Picking a crystal with a given ionisation energy from films that contain selenium

We are looking for a crystal among 12 films that contain selenium with an ionisation energy of 3.9 eV, give or take 0.1 eV. Each candidate is calculated in turn with PBEsol in CP2K. For each candidate, the band gap is already known from earlier calculations:

| candidate | crystal structure | film | band gap (eV) |
|---|---|---|---|
| Pb2SeS(100) | Pmn2_1 | 6.4 Å | 0.47 |
| ZnHgSeS(11-20) | P3m1 | 8.1 Å | 1.37 |
| Pb4TeSe2S(100) | C2/m | 21.3 Å | 0.57 |
| SnPbSeS(11-20) | R3m | 8.5 Å | 0.88 |
| Sn3Te2Se(11-20) | P-3m1 | 8.7 Å | 0.37 |
| Sn3Se2O4(001) | – | 8 Å, Se at the surface | 0.55 |
| Cs2NbCuSe4(100) | Fddd | 5.7 Å | 0.23 |
| Pb2TeSe(100) | C2/m | 21.7 Å | 0.27 |
| ZnHgSe2(10-10) | P6_3mc | 10.8 Å | 0.52 |
| PdSeS(001) | P2_1/c | 5.8 Å | 0.58 |
| Hf3Se2O4(100) | – | 8 Å, Se at the surface | 0.76 |
| CdPbSe2(10-10) | P6_3mc | 11.0 Å | 1.21 |

To choose among the candidates, we lean on earlier results for films that contain selenium. In those, a larger band gap mostly came with a higher ionisation energy. Our first calculation is for Pb2SeS(100). The result is 4.4 eV. Too high, so the next candidate should have a smaller band gap. We take Cs2NbCuSe4(100) (0.23 eV) and get 3.8 eV. This crystal meets the target of 3.9 eV within the tolerance, and the search ends.